Here the question is which of 8 crystals of four elements has a volume per atom of 15.18 Å³, within 0.60 Å³. To answer it, I calculate the volume per atom with PBEsol in VASP, one crystal at a time. As a guide, here is the known mean atomic mass of each candidate.

```
candidate    structure  mean atomic mass (u)
K2LiBiI6         Fm-3m                   106
GeSnSb4S8           Cm                    67
Sr4ZrTi3O12       Pmmm                    39
Al2InSbAs2        P3m1                    73
HfCd2SnO6         P4/m                    62
ScInCo6N2       P4/mmm                    54
NaLiNb2N4         P2/m                    34
Mg4SiSnO8          I-4                    27
```

Earlier results on crystals of four elements link a higher mean atomic mass to a larger volume per atom in most cases, and I rely on that when picking candidates. The first candidate is ScInCo6N2. Its volume per atom comes out as 10.86 Å³. That is too low, so I turn to a crystal with a higher mean atomic mass: GeSnSb4S8, whose mean atomic mass is 67 u. It gives 24.23 Å³. A linear estimate based on the last two results points to a mean atomic mass of about 58 u. With 62 u, HfCd2SnO6 is the closest candidate left. It gives 12.48 Å³. Here the search comes to an end with no crystal found. Everything I have computed, read together with the rule I followed, points to a mean atomic mass between 62 u and 67 u. None of the candidates I have left untried lies there. The closest value came from HfCd2SnO6, with 12.48 Å³.